The question here is at which pressure the volume per atom of TiAl2Ag (P4/mmm) reaches 16.07 Å³, within 0.04 Å³. I answered it with PBE calculations in SIESTA 5.4.2. I could run the calculations only at the following settings: 0, 1.5, 3, 4.5 and 6 GPa.

My first calculation was made at 0 GPa and gave 16.36 Å³. The last result was too high, and because pressure lowers the volume per atom, the following run used 3 GPa. It returned 15.94 Å³. From a straight line through the previous two runs, I estimated about 2.1 GPa. The nearest setting available was 1.5 GPa, where the value came out as 16.15 Å³. This search found no suitable setting. For the neighbouring settings 1.5 GPa and 3 GPa, the results lie on either side of 16.07 Å³, each outside the tolerance. I take 1.5 GPa, at 16.15 Å³, as the closest, and linear interpolation suggests about 2.1 GPa.